Which of 8 crystals of space group P4/nmm has a Debye temperature of 669.7 K, within 20.0 K? The Debye temperature is calculated for one candidate at a time. The calculations use SevenNet-l3i5 in SevenNet.

Earlier calculations give the mean nearest-neighbour distance of each candidate. The table lists them.

```
candidate	mean nearest-neighbour distance (Å)
MgZn2SiO5	1.820
LiAlSi	2.642
NiIrGe	2.380
ReMoO6	1.845
ZrTiC2	2.196
ZrNbC2	2.256
Mg2TeSe	2.717
SrAlP	2.523
```

For crystals of space group P4/nmm, earlier results link two properties. When the mean nearest-neighbour distance is larger, the Debye temperature is mostly lower. The search follows this trend.

1. The first candidate is ZrTiC2. Its Debye temperature comes out at 760.8 K.
2. The result is above the target. A crystal with a larger mean nearest-neighbour distance is needed. ZrNbC2 has a mean nearest-neighbour distance of 2.256 Å, and it gives 673.6 K.

That is close enough to 669.7 K. So this crystal is the answer. It took two runs.